A screen of crystals of space group P4_32_12 for a chosen mean nearest-neighbour distance

We search 8 crystals of space group P4_32_12 for one with a mean nearest-neighbour distance of 2.298 Å to within 0.050 Å. Candidates are calculated one after another using MACE-MPA-0 in MACE. For all candidates, the mean atomic mass is known in advance, as given in the following table.

| candidate | mean atomic mass (u) |
|---|---|
| SiO2 | 20 |
| Ge | 73 |
| Sn | 119 |
| Cu2S | 53 |
| C | 12 |
| Si | 28 |
| Ag2S | 83 |
| Ba3Sn2 | 130 |

For crystals of space group P4_32_12, earlier results indicate that the mean nearest-neighbour distance is mostly larger when the mean atomic mass is higher. The search makes use of this. A first calculation for C yields 1.549 Å. Because this is too low, the search moves to Ge, a crystal with a higher mean atomic mass of 73 u. Its result is 2.519 Å. A straight line through the last two results puts the target at a mean atomic mass of about 59 u. Of the crystals left, Cu2S comes nearest, with 53 u, and gives 2.302 Å. This value agrees with the target of 2.298 Å within the tolerance, so this crystal is the one looked for.